This section reports on a search among 15 crystals of space group P-3m1 for one with a minimum direct gap of 1.36 eV, with a tolerance of 0.04 eV. Each candidate is calculated in turn with rVV10 in VASP 6.6.1. For each candidate, the volume per atom has been determined in earlier calculations. These values are as follows.

```
candidate,volume per atom (Å³)
Zr3Se2S4,24.084
WTeSe,24.091
Sc2Ge2Te5,29.900
ZrSn3S8,23.433
SnSeS,25.327
GeSnO4,12.581
WMoSe4,21.471
Sc2Ge2O5,13.351
HfSeS,24.227
WMoS4,18.557
Sn3Se2S4,24.710
Ge2As2Te5,29.223
MoTeSe,24.011
In2Ge2O5,13.976
WMoTe4,26.762
```

Among crystals of space group P-3m1, earlier results indicate that a larger volume per atom mostly goes with a smaller minimum direct gap. The selection of candidates is guided accordingly.

The search started from MoTeSe, for which the calculated minimum direct gap is 1.12 eV. As the value is too low, the search moved to a smaller volume per atom, taking WMoSe4 (21.471 Å³). The outcome was 1.15 eV. Because the result is too low, a candidate with a smaller volume per atom followed, namely WMoS4 with 18.557 Å³. The calculated value is 1.37 eV. This crystal is therefore the one sought, and the search is concluded after three runs.